We want to find the biaxial strain in the (100) plane at which K2Zn6O7 (P4_2/mnm) has a volume per atom of 13.18 Å³, within 0.02 Å³. The runs are done with r2SCAN in VASP 6.6.1. Keep in mind that calculations are available only at -1.5, -0.75, 0, +0.75 and +1.5 %, so the answer has to be one of these settings.

A first run at -1.5 % gives 12.89 Å³. So far the result is too low. Recall that stretching a crystal usually gives it more volume. Following that, we try -0.75 % next and obtain 13.00 Å³. The linear estimate through the last two runs is about +0.48 %. At +0.75 %, the nearest setting available, the result is 13.17 Å³. This is within the tolerance, so the search stops here.